Which of 15 crystals that contain tin has a formation energy of -1.6488 eV/atom, within 0.0700 eV/atom? To find out, the formation energy is calculated with SevenNet-0+D3(BJ) in SevenNet, one candidate at a time. Earlier calculations give the volume per atom of each candidate, as listed below.

```
candidate	volume per atom (Å³)
Mg4SiGe2SnN8 (P1)	12.00
Sn3Se5S (P3m1)	24.32
HfSnO4 (P2_1/m)	11.71
Li2SnO3 (Cmc2_1)	12.00
Sn3PbO8 (Cmmm)	12.86
HgSnSe2 (R3m)	29.40
SnSiO4 (I4_1/a)	9.91
Sr6SnPbO2 (P4/mmm)	27.10
Zn2SiSnO6 (R3)	10.38
HfSnSe2S2 (P2/m)	23.04
CdSnO2 (I4mm)	17.95
ZnSnO3 (C2/m)	12.90
MgSnO2 (Cm)	17.04
CsSnI2Br (Imma)	44.20
SnO2 (P3_221)	15.80
```

Among crystals that contain tin, a larger volume per atom has mostly gone with a higher formation energy in earlier results, and the search uses this to pick candidates.

Calculated first, Sn3Se5S yields a formation energy of -0.4341 eV/atom.

Since the result is too high, the search turns to SnSiO4, whose volume per atom is smaller at 9.91 Å³. Its result is -2.1805 eV/atom.

A straight line through the last two results puts the target at a volume per atom of about 14.30 Å³. Of the crystals left, ZnSnO3 comes nearest, at 12.90 Å³, and gives -1.6351 eV/atom.

That is close enough to the target to end the search, after three runs, with this crystal.